The question was what biaxial strain in the (001) plane brings the volume per atom of SnSe (rock salt) to 27.11 Å³, give or take 0.08 Å³. I searched for the answer with rev-vdW-DF2 in VASP. The settings available to me are -0.75, 0, +0.75 and +1.5 %, and nothing in between.

At 0 %, the first result was 27.35 Å³.

The last result was too high, and since stretching a crystal usually gives it more volume, −0.75 % was the sensible next setting. That run gave 26.97 Å³. I could not find a setting within the tolerance. The target, 27.11 Å³, lies between what I got for −0.75 % and for 0 %, which are next to each other in the list. −0.75 % is closer, with 26.97 Å³, and linear interpolation suggests the target would be reached near −0.47 %.